Which of 14 crystals that contain hafnium has an elastic constant C11 of 127.91 GPa, within 3.00 GPa? We calculate the elastic constant C11 one candidate at a time with PBE+D3(BJ) in VASP. From earlier calculations, the candidates have the following values of formation energy.

| candidate | formation energy (eV/atom) |
|---|---|
| HfSe2 (CdI2 type) | -1.338 |
| Zr2HfSeS5 (P3m1) | -1.618 |
| Hf3SeS5 (R3) | -1.636 |
| HfTeS (P6_3mc) | -1.088 |
| ZrHfSe3S (P3m1) | -1.421 |
| ZrHfSe2S2 (P3m1) | -1.510 |
| ZrHf2Se5S (P3m1) | -1.392 |
| Zr3HfP4I4 (P3m1) | -0.940 |
| HfO2 (CdI2 type) | -3.359 |
| Hf2TiSe6 (P-3m1) | -1.247 |
| ZrHf3P4I4 (P3m1) | -0.918 |
| HfMoS4 (P-6m2) | -1.166 |
| HfS2 (CdI2 type) | -1.697 |
| ZrHfI2N2 (R3m) | -1.637 |

Earlier results for crystals that contain hafnium show that those with a higher formation energy mostly have a lower elastic constant C11, which guides our choice among them.

We start with Hf2TiSe6, which gives 115.43 GPa.

Since the value falls short, we try HfSe2, whose formation energy is lower at -1.338 eV/atom. It gives 120.30 GPa.

The result is below the target. Next is ZrHfSe3S, with a lower formation energy of -1.421 eV/atom, giving 120.86 GPa.

The value is too low, and ZrHfSe2S2, having a lower formation energy of -1.510 eV/atom, is therefore examined. It gives 129.03 GPa.

That matches the target of 127.91 GPa, so this is the crystal sought.